## Tuning the band gap of ZrSiC2 (Cm) by pressure

This study addressed the pressure required for a band gap of 0.31 eV in ZrSiC2 (Cm), within 0.01 eV. The band gap was calculated with PBE using VASP 6.6.1. Only the settings 0, 1.5, 3 and 6 GPa were available for the calculations.

The first run, at 0 GPa, gave 0.34 eV. With the first result too high at an end of the available range, all remaining candidates lay on a single side. 3 GPa was tried next and gave 0.29 eV. A straight line through the last two runs reached the target at about 1.8 GPa. The nearest available setting, 1.5 GPa, gave 0.31 eV. With this value within the tolerance, the search ended.